To find which of 8 point defects in crystals that contain niobium had a defect formation energy of -1.1 eV (tolerance 0.1 eV), I calculated the defect formation energy candidate by candidate using UPET with PET-OMat-S.

I started from the maximum shift of a host atom values that earlier calculations had produced for the candidates:

```
candidate    crystal structure                                                       defect  max. shift of a host atom (Å)
NbCuPd6                 P4/mmm  Cu-on-Pd antisite (next to 4 Cu and 8 Pd), cell of 32 atoms                          0.034
Ti2TaNbAl12               Pmmm            Ta-on-Al antisite (site 1 of 6), cell of 32 atoms                          0.070
Nb3CN2                     R32                                  C vacancy, cell of 23 atoms                          0.022
Ti2NbAl9                  C2/m                          Nb-on-Ti antisite, cell of 36 atoms                          0.019
TiNbCo4                  F-43m                          Ti-on-Co antisite, cell of 24 atoms                          0.097
NbMoB4                    Pmmm                          Nb-on-Mo antisite, cell of 24 atoms                          0.012
Hf3TiNbC5                  R3m            Ti-on-Hf antisite (site 1 of 3), cell of 30 atoms                          0.050
Nb7Ru                   I4/mmm                   Nb vacancy (site 3 of 3), cell of 31 atoms                          0.126
```

Among point defects in crystals that contain niobium, earlier results showed maximum shift of a host atom and defect formation energy mostly rising together: a larger maximum shift of a host atom usually meant a higher defect formation energy. This guided the choice. The first candidate was the Ti-on-Hf antisite in Hf3TiNbC5, and its defect formation energy came out as 0.5 eV. That was too high, so I took a crystal with a smaller maximum shift of a host atom next: the Nb-on-Mo antisite in NbMoB4, with a maximum shift of a host atom of 0.012 Å. It gave -1.1 eV. The result was within the tolerance, so the search among the crystals ended here after two runs.